At which share of In replaced by Al does the mean nearest-neighbour distance of GaIn3As3P (Pm) reach 2.514 Å, within 0.005 Å? This is answered with PBEsol calculations in VASP 6.6.1. The available settings are limited to 0, 33.3, 50, 83.3 and 100 %.

The search begins at 83.3 %, with a result of 2.426 Å.

Since the value is too low and a single run gives no direction, the next run is at 100 %. Result: 2.413 Å.

The value moved away from the target, so the next run is on the other side, at 50 %. It gives 2.450 Å.

Right direction, too short a step. The next run, at 33.3 %, gives 2.454 Å.

The value moved toward the target without reaching it, so the next run goes further, to 0 %. It gives 2.516 Å.

This meets the target of 2.514 Å within tolerance, so no further runs are needed.

Interpolating between the runs gives about 1.1 % for exactly 2.514 Å.